We looked for the pressure at which the mean nearest-neighbour distance of MoP (WC type) comes to 2.432 Å, give or take 0.001 Å. All runs were done with PBEsol in the unnamed plane-wave code. We only have calculations at 0, 2, 4 and 6 GPa, so those are the settings to choose from.

At 0 GPa, the first result is 2.438 Å. So far the result is too high. We know that pressure usually brings the atoms closer together, so the search moves to 2 GPa. That run gives 2.432 Å. That is within the tolerance, so the search stops here.